Task: find which of 12 cadmium-doped crystals has a maximum gap near the Fermi level of 1.456 eV, within 0.100 eV. Maximum gap near the Fermi level is calculated one candidate at a time with r2SCAN in the unnamed plane-wave code.

The candidates and their distances to the site's neighbours, from earlier calculations:

```
candidate,crystal structure,defect,mean distance to neighbours (Å)
Sc2AlInO6,R3,"Cd-doped, cell of 40 atoms",2.2200
BaCu2O2,I4_1/amd,"Cd-doped, cell of 30 atoms",2.2626
ScGaO3,Cm,"Cd-doped, cell of 30 atoms",2.3069
GaAgSe2,I-42d,"Cd-doped, cell of 40 atoms",2.6221
Li2AlGaO4,C222_1,"Cd-doped, cell of 32 atoms",2.2639
YAl4N5,C2/m,"Cd-doped, cell of 60 atoms",2.2880
ZnS,P6_3mc,"Cd-doped, cell of 48 atoms",2.4881
AlAgHg2S4,I-42m,"Cd-doped, cell of 40 atoms",2.5754
MgCu2GeTe4,I-42m,"Cd-doped, cell of 32 atoms",2.8098
NaLi4F5,I4/mmm,"Cd-doped, cell of 50 atoms",2.3667
ScInCu2O4,P-3m1,"Cd-doped, −1% biaxial strain in the (0001) plane, cell of 32 atoms",2.2584
Y2O3,P-3m1,"Cd-doped, cell of 45 atoms",2.5302
```

For cadmium-doped crystals, earlier results link a larger distance to the site's neighbours to a smaller maximum gap near the Fermi level in most cases. This trend guides which candidate comes next.

Candidate one, Cd-doped BaCu2O2, yields 0.955 eV. The value is too low. Cd-doped Sc2AlInO6, whose distance to the site's neighbours is smaller at 2.2200 Å, gives 3.807 eV. A straight-line estimate gives a distance to the site's neighbours of about 2.2551 Å. Of the remaining candidates, Cd-doped ScInCu2O4 at 2.2584 Å is nearest. Result: 1.621 eV. The search rule, applied to the data collected, narrows the required distance to the site's neighbours to between 2.2584 Å and 2.2626 Å. None of the candidates still untested lies inside these limits. Cd-doped ScInCu2O4 came closest, with 1.621 eV. The search is therefore stopped without a crystal that meets the target of 1.456 eV.